Biaxial strain in the (001) plane needed to reach a target strain normal to the plane in HfTiO4 (P-42_1m)

At which biaxial strain in the (001) plane does the strain normal to the plane of HfTiO4 (P-42_1m) reach 1.11 %, within 0.10 %? This is answered here by calculations with PBEsol in VASP. The data set covers the settings -1.6, -0.8, +0.8 and +1.6 % and no others.

The first run, at −0.8 %, gives 0.52 %. Because a crystal that is stretched in a plane usually gets thinner across it, a result that is too low tells us which side to search on. The next run uses −1.6 % and gives 1.07 %. This is close enough to 1.11 % to stop, after two runs in total.